Determination of the shear strain between [0001] and [1-100] at which ZnTe (P6_422) attains a target maximum zone-centre phonon frequency without LO shift

The question addressed was at which shear strain between [0001] and [1-100] the maximum zone-centre phonon frequency without LO shift of ZnTe (P6_422) attains 202.1 cm⁻¹, within 0.4 cm⁻¹. It was answered by PBEsol calculations performed with the unnamed code. The accessible settings are restricted to 0, +2.25, +4.5 and +6.75 %, and no runs are possible at any other value.

Initially, 0 % was used, and 201.1 cm⁻¹ was obtained.

A value below the target was obtained in the first run, which used a setting at one end of the range. The search is therefore continued on the one remaining side, with +2.25 %. The result is 202.3 cm⁻¹.

This lies within the tolerance, and the search is ended.